## Locating a target volume per atom for Co2NiSi6 (I4/mmm) by varying the strain along [100] under uniaxial stress

The question is at which strain along [100] under uniaxial stress the volume per atom of Co2NiSi6 (I4/mmm) reaches 12.552 Å³, to within 0.010 Å³. Calculations with the unnamed plane-wave code at the r2SCAN level are used to answer it. Calculations are, however, available only at -2, -1, 0, +1 and +2 %, so the answer must be drawn from these settings alone.

Starting at 0 %, one obtains 12.598 Å³. It is known that stretching a crystal usually gives it more volume. As the result obtained so far is too high, the search moves accordingly to -1 %, where the value is 12.548 Å³. This falls within the tolerance, and the search concludes after two runs. Interpolation indicates that exactly 12.552 Å³ lies at about -0.92 %.